The task here is to find the biaxial strain in the (100) plane at which Ba3Ti2SnO9 (P4/mmm) has a mean nearest-neighbour distance of 2.154 Å, allowing 0.001 Å either way. The calculations use rigid-ion Morse in LAMMPS. The settings at which I am able to carry out runs are -1, -0.5, 0, +0.5 and +1 %.

I begin at 0 %, which gives 2.168 Å. My result is too high at this point. Since stretching a crystal usually moves its atoms apart, the next setting should be -1 %. It gives 2.154 Å. That is close enough to the target of 2.154 Å, and I stop after two runs.